Determination of the biaxial strain in the (110) plane that yields a prescribed density in Ge3Sn (P-4m2)

The aim is a density of 5.385 g/cm³ for Ge3Sn (P-4m2), with a tolerance of 0.009 g/cm³. The required biaxial strain in the (110) plane is located by a series of PBEsol calculations in VASP. The settings considered here are restricted to -1, 0, +1 and +2 %.

A first calculation at -1 % gives 5.512 g/cm³.

It is known that stretching a crystal usually lowers its density. With the current value too high, the calculation was therefore repeated at +1 %, which yielded 5.387 g/cm³.

The target is thus reached within the tolerance, and the search was completed after two runs.